I wanted to find the biaxial strain in the (001) plane at which MoO3 (P2_1/m) has a minimum direct gap of 2.207 eV (tolerance 0.010 eV), so I ran SIESTA with LDA at several settings. Of all the settings, only -1.5, -1, -0.5 and 0 % are open to me for runs.

I started at -1 % and got 2.028 eV.

The value was below the target. Since a single run doesn't show the direction, I made a second one at -1.5 %, which gave 1.921 eV.

A linear estimate from the two latest runs gives about -0.16 %. The nearest available setting is 0 %, and there the result was 2.212 eV.

That does it: 0 %, with a value of 2.212 eV, found in three runs.

The table below collects the runs described above, in the order in which I made them.

| strain (%) | minimum direct gap (eV) |
|---|---|
| -1 | 2.028 |
| -1.5 | 1.921 |
| 0 | 2.212 |